Calculations with r2SCAN in GPAW are used to find the thickness of a hydrogen-capped film with (001) faces at which the band gap of Ge (diamond) comes to 1.6 eV, allowing a deviation of 0.1 eV. The available settings are restricted to 4.3, 5.7, 7.1 and 8.5 Å, and no intermediate values can be computed.

Starting at 5.7 Å, one obtains 2.3 eV. As the result is too high and its dependence on the setting is not yet known, a second run is carried out at 4.3 Å. The value obtained is 2.6 eV. Since the result departed further from the target, the setting is moved the other way, to 7.1 Å, which yields 1.9 eV. The last step went in the right direction but not far enough. The next run, at 8.5 Å, gives 1.6 eV. This value lies within the tolerance, so no further runs are needed.